Among 10 crystals of space group Imm2, we seek a crystal whose longitudinal speed of sound equals 3.36 km/s to within 0.10 km/s. Candidates are calculated one after the other with SevenNet-0, using SevenNet 0.13.0. Known values of the mean atomic mass for the candidates are as follows.

```
candidate,mean atomic mass (u)
ZnCd2TeSe2,95.96
ScGaCu2O4,38.22
In3As2P,87.55
CoNiCu2,61.18
AlGa3InN5,42.10
Li4Ag4SO3,44.94
In5AsP4,77.29
ZrHf3N4,85.34
GaInCu2O4,46.95
Mg2Cu3O5,31.92
```

Within crystals of space group Imm2, those with a higher mean atomic mass have in earlier results mostly shown a lower longitudinal speed of sound. The next candidate is chosen with this in mind.

Starting with ZrHf3N4, one obtains 5.85 km/s. Being above the target, the result points to a crystal with a higher mean atomic mass. For ZnCd2TeSe2, with 95.96 u, the calculation gives 3.36 km/s. The crystal sought has thereby been found, after two runs in total.